## Targeting a specified lattice parameter a in BaF2 (fluorite) through control of share of F replaced by Cl

The question addressed is which share of F replaced by Cl brings the lattice parameter a of BaF2 (fluorite) to 6.961 Å, within 0.050 Å. Answers are obtained from LDA calculations carried out in Quantum ESPRESSO. Calculations are available only at the following settings: 0, 25, 62.5, 75 and 100 %.

A first calculation is made at 25 % and returns 6.442 Å. The value is too low. Since one run alone does not indicate the direction, a further calculation is performed at 0 %. It yields 6.075 Å.

Drawing a straight line through the two most recent points, one expects the target at roughly 60 %. The run at 62.5 %, the nearest available setting, gives 6.830 Å. A linear estimate from the last two runs places the target near 73 %. The closest setting available is 75 %, which yields 6.955 Å. The target of 6.961 Å is thereby met within the tolerance, and the search stops here.

All runs of this study are tabulated below in the order of their execution.

```
share replaced (%),a (Å)
25,6.442
0,6.075
62.5,6.830
75,6.955
```